The question was at which share of Cu replaced by Pd the density of states near the Fermi level of Cu3Ag3Sn2 (Pmm2) would reach 0.289 states/eV per atom, within 0.005 states/eV per atom, and we answered it with HSE06 calculations in the unnamed code. All the crystal structures had been relaxed beforehand with r2SCAN, and those were the structures the calculations used. Only the settings 0, 33.3, 50, 83.3 and 100 % are admissible for the calculations.

The first run, at 50 %, gave 0.275 states/eV per atom. The value was below the target, but a single point did not show the direction, so we tried 33.3 % next and got 0.267 states/eV per atom. A straight line through the last two runs reached the target at about 79 %. The nearest setting available was 83.3 %, and it gave 0.290 states/eV per atom. That fell inside the tolerance, and we were done after three runs.

The table below lists every run described above, in the order they were made.

```
share replaced (%),DOS within 0.4 eV of the Fermi level (states/eV per atom)
50,0.275
33.3,0.267
83.3,0.290
```